Sought: one of 10 crystals that contain tantalum with a volume per atom of 14.40 Å³, within 0.40 Å³. Candidates are calculated one at a time with CHGNet 0.3.0+D3(BJ) in the chgnet package.

The mean atomic mass of each candidate is already known:

```
candidate          mean atomic mass (u)
Li2TaVO6 (R3)                      34.2
TaAlO4 (P2/c)                      45.3
LaYTaNbO8 (P2)                     52.5
TaBiO4 (I4_1/amd)                  75.7
TaNbO5 (P2_1/m)                    50.6
Li4TaCo3O8 (R-3m)                  32.1
Ta2O5 (Pmmn)                       63.1
Li2TaSbO6 (R3)                     41.3
Ta2O5 (I4/mmm)                     63.1
TaBiTe4 (Pmn2_1)                  150.1
```

The choice is guided by earlier results for crystals that contain tantalum: a higher mean atomic mass usually comes with a larger volume per atom.

The first candidate is TaBiO4, with a volume per atom of 15.78 Å³. Too high. Next is a crystal with a lower mean atomic mass: Ta2O5 (Pmmn), at 63.1 u. It gives 14.01 Å³. This is within the tolerance, and the search stops at this crystal after two runs.